## A search over strain along [11-20] under uniaxial stress for a chosen band gap of MgZnSe2 (P3m1)

This search concerned the strain along [11-20] under uniaxial stress needed for MgZnSe2 (P3m1) to reach a band gap of 2.456 eV, within 0.005 eV. The band gap was calculated with HSE06@PBE, using GPAW 26.7.0. Before these calculations, the structures had been relaxed using PBE. Runs were possible at 0, +0.75, +1.5 and +2.25 % and at no intermediate or further settings.

The search began at 0 %, which gave 2.489 eV. At the outermost setting the value was too high. This left the settings on one side only, and of these +1.5 % was taken next. It gave 2.426 eV. Drawing a straight line through the last two results placed the target near +0.79 %. The closest setting available was +0.75 %, and it gave 2.457 eV. At +0.75 % the result, 2.457 eV, met the target, so no further runs were needed beyond these three runs.

All runs described above are listed below in the order in which they were carried out.

| strain (%) | band gap (eV) |
|---|---|
| 0 | 2.489 |
| 1.5 | 2.426 |
| 0.75 | 2.457 |